# Adjusting thickness of a hydrogen-capped film with (10-10) faces to reach a target band gap for GeC (wurtzite)

Using GPAW 26.7.0 with HSE06@PBE, we determined which thickness of a hydrogen-capped film with (10-10) faces brings the band gap of GeC (wurtzite) to 3.416 eV, allowing a deviation of 0.030 eV. The atomic positions and cell parameters used were those obtained from a previous PBEsol relaxation. Runs are available at 5.6, 8.4, 11.2 and 14 Å and at no other settings.

The first run, at 11.2 Å, gives 3.512 eV. As the result lies above the target and one point alone does not show which way to proceed, we tried 14 Å next, obtaining 3.434 eV. With the target of 3.416 eV now matched within the tolerance, the search ends after two runs.